In this part we want to find which of 12 crystals that contain oxygen has a band gap of 1.42 eV, within 0.06 eV. The band gap is calculated for one candidate at a time with vdW-DF in SIESTA. The structures we used were relaxed beforehand with a different method, PBE+D3(BJ). For every candidate the mean atomic mass is already known, and we list it here.

| candidate | structure | mean atomic mass (u) |
|---|---|---|
| MgSnO3 | P4mm | 38 |
| CdSn5O6 | Cm | 67 |
| YAlO3 | R3m | 33 |
| CaMg2HgO4 | R3m | 44 |
| LaBiS2O | P4/nmm | 86 |
| ZnSn5O6 | Cm | 63 |
| MgSn3O4 | Amm2 | 56 |
| LaAlO3 | R3m | 43 |
| ScAlO3 | P3m1 | 24 |
| MgSn5O6 | Cm | 59 |
| AlInO3 | R3m | 38 |
| HgSiO3 | C2/m | 55 |

Among crystals that contain oxygen, earlier results show that a smaller band gap is mostly found where the mean atomic mass is higher. This guided our choice.

For MgSn3O4, our first candidate, we get a band gap of 1.04 eV. Since this is too low, the next candidate should have a lower mean atomic mass. We chose CaMg2HgO4 (44 u) and got 1.46 eV. Since this is within the tolerance of the target, we can stop here.